For MgAlGaSe4 (I-4), an electronic permittivity of 5.51 is wanted, with a tolerance of 0.02. The pressure is changed from run to run, and the electronic permittivity is calculated each time with r2SCAN in the unnamed code. Calculations can be run only at the following settings: 0, 1, 2 and 4 GPa.

A value of 5.34 is found in the first run, which is made at 0 GPa. A value that is too low was found at the first setting, which lies at the edge of the available range. All remaining candidates are on one side of it. 2 GPa is therefore chosen, and the result is 5.50. The result is close enough to the target, 5.51, and no further runs are needed. In total, two runs were made.